I looked for a crystal among 15 films that contain selenium whose ionisation energy is 7.29 eV, allowing 0.09 eV either way, using PBE0@PBE in GPAW on one candidate at a time. I used structures relaxed with r2SCAN as input for these calculations. The band gap of each candidate is known from earlier calculations:

```
candidate,crystal structure,film,band gap (eV)
Pb3Se2S(010),Immm,6.0 Å,2.7
TlSe(101),I4/mcm,5.4 Å,2.2
Mg3SnPb2Se6(010),C2/m,12.4 Å,2.0
PbSe(001),rock salt,15.4 Å,1.7
Al2Se3(010),Cc,10.0 Å,3.5
MgZnSe2(11-20),P3m1,8.3 Å,4.1
Mg3Se2S(11-20),P3m1,8.3 Å,4.6
Pb2SeS(100),Pmn2_1,8.6 Å,2.4
TlAgSe(010),Pnma,4.6 Å,2.4
BaSe(001),rock salt,6.7 Å,3.7
Rb2Se(110),antifluorite,5.7 Å,3.1
Ga2SeS(100),Pmn2_1,9.3 Å,2.5
Cd2TeSe(11-20),P3m1,8.9 Å,2.9
Zn2CdSe3(11-20),P3m1,6.1 Å,3.4
Mg5Te3Se2(100),C2/m,4.6 Å,3.0
```

Earlier results for films that contain selenium show that those with a larger band gap mostly have a higher ionisation energy. I use this to guide the choice.

My first calculation is for TlSe(101). The result is 6.15 eV.

The value falls short, so the next candidate is Rb2Se(110), with the larger band gap of 3.1 eV. I get 4.20 eV.

Against the rule of thumb, Rb2Se(110) takes the value further from the target. So the band gap is not the only factor, and the search continues. To bring the value up I go to a larger band gap: Mg3Se2S(11-20) at 4.6 eV gives 7.29 eV.

So this is the one, found after three runs.